Search over pressure for a wanted density of Ga2PN (R3m)

Which pressure gives Ga2PN (R3m) a density of 5.31 g/cm³ within 0.02 g/cm³? Runs with PET-MAD-S 1.6 in UPET 0.3.1 answer this. Runs are possible only at 0, 3, 6, 9 and 12 GPa.

At 0 GPa the value is 4.90 g/cm³. The result is too low, and pressure raises the density. The search therefore continues with 3 GPa, giving 5.03 g/cm³.

The last two runs, joined by a straight line, put the target near 9.5 GPa. At 9 GPa, the closest setting available: 5.25 g/cm³. By a straight line through the last two runs, the target lies at about 10.6 GPa. Run at 12 GPa, the nearest available: 5.35 g/cm³. The available settings cannot reach 5.31 g/cm³ within tolerance. It falls between the results for the neighbours 9 GPa and 12 GPa, of which 12 GPa is nearer at 5.35 g/cm³. Linear interpolation suggests a setting of about 10.8 GPa.